Which of the crystals of three elements has the wanted longitudinal speed of sound

This search goes through 11 crystals of three elements to find one whose longitudinal speed of sound is 7.782 km/s, within 0.200 km/s. Candidates are run one at a time with SG4 in VASP. The following table gives the volume per atom for each candidate, as obtained in earlier calculations.

| candidate | structure | volume per atom (Å³) |
|---|---|---|
| ScCuSe2 | I-42d | 23.5 |
| Al2CoRu | P4/mmm | 12.3 |
| MgGeN2 | I-42d | 11.7 |
| CaGeO3 | cubic perovskite | 10.5 |
| Ga2TeSe2 | I4_1md | 27.9 |
| Hg3PbTe4 | P-43m | 37.5 |
| Sc2ZnGa | P4/mmm | 18.1 |
| AlIn3O4 | Amm2 | 16.7 |
| SnPb3Te4 | Pm-3m | 32.5 |
| Sc2GaCu | P4/mmm | 17.6 |
| SrGeO3 | cubic perovskite | 11.0 |

Among crystals of three elements, a larger volume per atom has mostly gone with a lower longitudinal speed of sound in earlier results, and the search uses this to choose the next candidate.

Our first calculation, for Sc2GaCu, gives a longitudinal speed of sound of 5.417 km/s. That is too low, so the next candidate has a smaller volume per atom: CaGeO3, with 10.5 Å³. It gives 8.362 km/s. A linear estimate based on the last two results points to a volume per atom of about 11.9 Å³. The nearest candidate still available is MgGeN2, with 11.7 Å³. It gives 7.679 km/s. Its result is within the tolerance, so the search stops here with this crystal as the answer.